# YSb (rock salt): setting the lattice parameter a through the choice of pressure

To find the pressure at which YSb (rock salt) has a lattice parameter a of 5.952 Å (within 0.008 Å), I ran a series of PET-OMAD-S calculations in UPET. It should be said that the calculations are restricted to 0, 2, 4 and 6 GPa.

At 0 GPa, the calculation gives 6.115 Å. Because pressure usually shortens the lattice parameters, and the current value is too high, the appropriate next step is 4 GPa. The run there gives 5.998 Å. Linearly, the target would be reached at about 5.6 GPa. The nearest setting available is 6 GPa, and it yields 5.950 Å. With the result inside the tolerance, the search stops at this point.